Calculations with r2SCAN in the unnamed plane-wave code were used to find the share of Pt replaced by Zr at which PtSi (Pnma) has a lattice parameter c of 6.16 Å, within 0.01 Å. The calculations are limited to 0, 6.25, 12.5 and 25 %.

At 25 %, the first calculation gave 6.25 Å. Starting at the limit of the range, the first run gave too high a value. The remaining settings all lie on one side of it. Of these, 6.25 % comes next. Its run gives 6.05 Å. Drawing a straight line through the last two results gives about 16.6 % for the target. The closest setting available, 12.5 %, gave 6.16 Å. The run at 12.5 % gave 6.16 Å, which meets the target of 6.16 Å. The search took three runs.